# Biaxial strain in the (0001) plane required for a given density of Ge2SbAsTe5 (P3m1)

The question is which biaxial strain in the (0001) plane brings the density of Ge2SbAsTe5 (P3m1) to 6.31 g/cm³, within 0.01 g/cm³. It is answered by rev-vdW-DF2 calculations carried out with VASP 6.6.1. Runs are available at -1.5, -0.75, 0, +0.75 and +1.5 % and at no intermediate or further settings.

At 0 %, the first calculation gives 6.27 g/cm³. It is known that stretching a crystal usually lowers its density. With the current value too low, this points to -1.5 % as the next setting. The run gave 6.36 g/cm³. The straight line through the two most recent results crosses the target at about -0.67 %. At -0.75 %, the nearest setting available, the result is 6.31 g/cm³. Since this is close enough to 6.31 g/cm³, the search is complete.